Using PBEsol in the unnamed plane-wave code, I calculate the substitution energy of one candidate at a time, looking among 12 nitrogen-doped crystals for a value of 2.2 eV within 0.3 eV.

I start from the changes in volume per atom of the candidates, which earlier calculations provide:

```
candidate	crystal structure	defect	change in volume (%)
TiSiGeSnO8	Imm2	N-doped, cell of 36 atoms	0.6
NbSi3C4	P3m1	N-doped, cell of 32 atoms	-0.6
CaCu2O3	Pmmn	N-doped, cell of 48 atoms	0.3
BaRuO3	R-3m	N-doped, cell of 30 atoms	0.1
CaNi4O8	R-3m	N-doped, cell of 26 atoms	-0.6
LuScSi2O7	C2	N-doped, cell of 33 atoms	0.5
K2TiWO6	Amm2	N-doped, cell of 30 atoms	-0.6
Mg6ZnCrO8	P4/mmm	N-doped, cell of 32 atoms	-0.6
ZrO2	Pca2_1	N-doped, cell of 24 atoms	0.7
Y2CS	R-3m	N-doped, cell of 28 atoms	-1.0
Cu2GeSe2S	Cmc2_1	N-doped, cell of 36 atoms	-3.0
Mo2C	P-31m	N-doped, cell of 27 atoms	-0.3
```

Earlier results for nitrogen-doped crystals show that those with a larger change in volume per atom mostly have a higher substitution energy. I use this to guide the choice.

The first candidate is N-doped NbSi3C4, and its substitution energy comes out as -2.4 eV. That is too low, so I turn to a crystal with a larger change in volume per atom: N-doped ZrO2, at 0.7 %. It gives 5.3 eV. Fitting a straight line to the last two results gives a change in volume per atom of about 0.2 %. The nearest candidate left is N-doped CaCu2O3, at 0.3 %, which gives 3.8 eV. Drawing a straight line through the last two points, I expect the target at a change in volume per atom of roughly -0.1 %. I pick N-doped Mo2C (-0.3 %) and get -0.8 eV. From a straight line through the two latest results, the target lies near a change in volume per atom of 0.1 %. N-doped BaRuO3, with 0.1 %, is closest and gives 2.3 eV. That puts it within the tolerance of the target, so this is the crystal sought, found after five runs.